### Which pressure gives LaYGa2O6 (P4/mmm) the right mean nearest-neighbour distance

We want to find the pressure at which LaYGa2O6 (P4/mmm) has a mean nearest-neighbour distance of 2.0702 Å, give or take 0.0010 Å. To get there, we run PBE in VASP. The runs are limited to 0, 2, 4 and 6 GPa, with nothing in between.

First try: 0 GPa, which gives 2.0885 Å. So far the result is too high. The physics helps here: pressure usually brings the atoms closer together. Following that, we pick 4 GPa, which comes out at 2.0740 Å.

Right direction, not enough. Next we try 6 GPa, further along, and get 2.0673 Å. No available setting hits the target. The results for 4 GPa and 6 GPa, which are next to each other, lie on either side of 2.0702 Å, but both fall outside the tolerance. The closest is 6 GPa, with 2.0673 Å. Linear interpolation between them gives about 5.1 GPa.